**Looking among crystals of four elements for one with a given band gap**

Out of 14 crystals of four elements, which one has a band gap of 4.9 eV within 0.1 eV? Candidates are calculated one at a time with r2SCAN in GPAW 26.7.0 to answer this. The geometries used here come from an earlier relaxation with PBEsol. The table below gives the mean atomic mass of each candidate, which is already available.

\begin{tabular}{lrr}
\hline
candidate & structure & mean atomic mass (u) \\
\hline
MgZrB2O6 & R-3 & 23.31 \\
YAl2GaN4 & P3m1 & 33.58 \\
ZnAlRe2Mo2 & Cm & 109.45 \\
LuAl2BiO6 & P4/mmm & 53.39 \\
Cs2GaAgF6 & Fm-3m & 55.74 \\
Al3Ga4InP8 & Pm & 45.15 \\
TaVWC3 & P3m1 & 75.29 \\
Na2TlBC2 & P-6m2 & 47.53 \\
AlGa3As2P2 & P3m1 & 55.99 \\
TaRuWMo & F-43m & 140.45 \\
Al9AgIrRu & P4mm & 53.67 \\
Zn2Cd2TeSe3 & Cm & 90.01 \\
CdHg2SnSe4 & Pmmm & 118.52 \\
CaGaGeH & P3m1 & 45.86 \\
\hline
\end{tabular}

For crystals of four elements, earlier results show that the band gap is mostly smaller where the mean atomic mass is higher, so the search follows that trend. AlGa3As2P2 was calculated first and gives a band gap of 1.4 eV. Being too low, this calls for a candidate with a mean atomic mass that is lower. MgZrB2O6, at 23.31 u, gives 4.9 eV. MgZrB2O6 meets the target with 4.9 eV, after two runs.